We search 8 crystals that contain potassium for an effective electron mass of 0.238 mₑ, allowing 0.010 mₑ. One candidate at a time is calculated with PBEsol in GPAW. The band gap of every candidate is already known from earlier calculations. The table lists these values.

\begin{tabular}{lrr}
\hline
candidate & structure & band gap (eV) \\
\hline
K4ZnAs2 & R-3m & 0.776 \\
K9Te3HF2 & P-3m1 & 2.765 \\
KInSe2 & I-42d & 1.333 \\
K5SnAs3 & P2\_1/c & 0.594 \\
CsK3Se5S & P1 & 0.787 \\
KIF2 & R-3m & 2.557 \\
KAlF4 & I-4m2 & 6.449 \\
KYHf2S6 & Amm2 & 0.606 \\
\hline
\end{tabular}

Earlier results for crystals that contain potassium show that those with a larger band gap mostly have a larger effective electron mass. This guides the choice of the next candidate.

We start with KIF2 and obtain 2.137 mₑ. This is too high, so the next candidate has a smaller band gap: K5SnAs3, at 0.594 eV. It gives 0.132 mₑ. A straight line through the last two points reaches the target at a band gap near 0.698 eV. Closest among the rest is K4ZnAs2, with 0.776 eV, giving 0.236 mₑ. That meets the tolerance. The search ends here after three runs.